## Pressure as a means to set the density of CuBiS2 (P3m1)

The question is at which pressure the density of CuBiS2 (P3m1) reaches 6.41 g/cm³, within 0.03 g/cm³. Calculations with PBEsol in VASP 6.6.1 answer it. The available runs are limited to 0, 2, 4 and 6 GPa.

At 6 GPa, the first run gives 6.76 g/cm³.
The result so far is too high. Since pressure raises the density, the next setting is 2 GPa. It gives 6.42 g/cm³.
With this, the target is reached. Two runs were needed in total.